## Search over pressure for a target density of V (bcc)

Runs with PET-MAD-S 1.6 in UPET 0.3.1 were carried out on V (bcc) to find the pressure that gives a density of 6.763 g/cm³, within 0.020 g/cm³. Runs are possible at 0, 2.5, 5, 7.5 and 10 GPa and at no other settings.

A first run was made at 0 GPa, giving 6.279 g/cm³. The value obtained so far is too low. Since pressure raises the density, the next run is made with 5 GPa, which gives 6.537 g/cm³. A linear estimate from the last two runs places the target near 9.4 GPa. The closest available setting is 10 GPa, where 6.768 g/cm³ was obtained. The result lies within the tolerance of the target, and no further runs are made. In total, three runs were required.